From 10 films that contain sodium, a crystal is to be identified whose ionisation energy is 4.79 eV, within 0.09 eV. The ionisation energy is obtained one candidate at a time from PBEsol calculations in GPAW. Before these calculations, the structures were relaxed with r2SCAN. For each candidate, the band gap has already been calculated. The values are as follows.

| candidate | crystal structure | film | band gap (eV) |
|---|---|---|---|
| NaNO2(100) | Imm2 | 7.1 Å | 2.39 |
| Na2Se(110) | antifluorite | 14.5 Å | 1.97 |
| NaI(001) | rock salt | 12.8 Å | 3.68 |
| NaBiF6(001) | Fm-3m | 8.6 Å | 2.98 |
| NaTaN2(11-20) | R-3m | 7.8 Å | 0.76 |
| NaYS2(11-20) | R-3m | 9.8 Å | 1.75 |
| NaLuSeS(110) | I4_1md | 11.9 Å | 2.08 |
| NaInSe2(11-20) | R-3m | 4.0 Å | 2.24 |
| Na3BiO4(010) | P2/c | 13.4 Å | 0.99 |
| Na3Sb(0001) | P6_3/mmc | 14.3 Å | 0.55 |

Since earlier results for films that contain sodium show that a larger band gap mostly accompanies a higher ionisation energy, this relation serves as a guide in choosing among the candidates. For NaInSe2(11-20), the first candidate, the calculation gives 5.61 eV. As the value exceeds the target, the next candidate should have a smaller band gap. This is NaYS2(11-20), at 1.75 eV, which gives 4.74 eV. This crystal is therefore the one sought, and the search ends.